## Searching among crystals that contain oxygen for a chosen volume per atom

Among 12 crystals that contain oxygen, the aim is one with a volume per atom of 11.900 Å³, give or take 0.300 Å³. The volume per atom is calculated with MACE-MPA-0 in MACE for one candidate after another.

Already on hand for all candidates is the mean atomic mass, given below.

```
candidate            mean atomic mass (u)
TiOF (R-3m)                          27.6
Zr3HfTe2S2O4 (P1)                    69.6
Sc2CdSi2O8 (P-3c1)                   29.7
SrSc2ZrO6 (R32)                      36.5
In2O3 (P3_121)                       55.5
Ca2Mn2O5 (Pbam)                      30.0
Ce2LuYO6 (Pm)                        64.0
TiSi2SnO8 (Pm)                       29.2
Hf2GeSnO8 (P-4m2)                    56.4
BaSr2Zr3O9 (P4/mmm)                  48.7
HfSiGe2O8 (P2/m)                     40.0
ZrHfGe2O8 (I-4m2)                    45.2
```

For crystals that contain oxygen, earlier calculations suggest that the volume per atom is mostly larger when the mean atomic mass is higher. The choice of candidates follows that trend. The search starts with In2O3, which gives 12.722 Å³. Too high, then. Next is BaSr2Zr3O9, whose mean atomic mass of 48.7 u is lower, and it yields 14.991 Å³. Here BaSr2Zr3O9 goes the wrong way, which shows that mean atomic mass is not the whole story. The search continues. Since the value is above the target, HfSiGe2O8 follows, its mean atomic mass of 40.0 u being lower. It returns 9.968 Å³. A linear estimate aims at a mean atomic mass of about 43.3 u, and ZrHfGe2O8, at 45.2 u, is the nearest candidate remaining. It gives 12.038 Å³. This crystal fits, and the search ends here.